# Screening crystals of two elements for a target density

This search examines 15 crystals of two elements for a density of 3.366 g/cm³, with a tolerance of 0.300 g/cm³. Each candidate is calculated individually with BLYP+D4, using the unnamed plane-wave code.

Known values of the mean atomic mass are listed for each candidate in the table below.

| candidate | structure | mean atomic mass (u) |
|---|---|---|
| MgTe | wurtzite | 76.0 |
| WSi2 | I4/mmm | 80.0 |
| CaSe | zinc blende | 59.5 |
| InP | zinc blende | 72.9 |
| LaSe | rock salt | 108.9 |
| CdS | zinc blende | 72.2 |
| PbSe | CsCl type | 143.1 |
| LiCl | rock salt | 21.2 |
| CuPt | R-3m | 129.3 |
| LaBi | rock salt | 173.9 |
| InPd | CsCl type | 110.6 |
| ZrB2 | P6/mmm | 37.6 |
| GaP | wurtzite | 50.3 |
| SiC | P6_3mc | 20.0 |
| TiO2 | I4_1/amd | 26.6 |

In earlier results for crystals of two elements, the crystals with a higher mean atomic mass mostly also have a higher density. The search makes use of this.

The first calculation, for WSi2, gives 9.877 g/cm³.

The value is above the target. A lower mean atomic mass is therefore sought, and SiC (20.0 u) is calculated next, giving 3.232 g/cm³.

The search among the crystals is therefore complete, with this crystal meeting the target of 3.366 g/cm³.